I searched for the thickness of a film with (11-20) faces at which the electron affinity of InN (wurtzite) is 4.561 eV, give or take 0.008 eV, using HSE06 in VASP. All structures had been relaxed beforehand with PBEsol. Runs are possible at 5.3, 7.1, 8.8 and 10.6 Å and at no setting in between.

I started at 7.1 Å, which gave 4.583 eV. The value was above the target, so I added a run at 5.3 Å to see the direction. That gave 4.563 eV. That was close enough, so the search ended after two runs.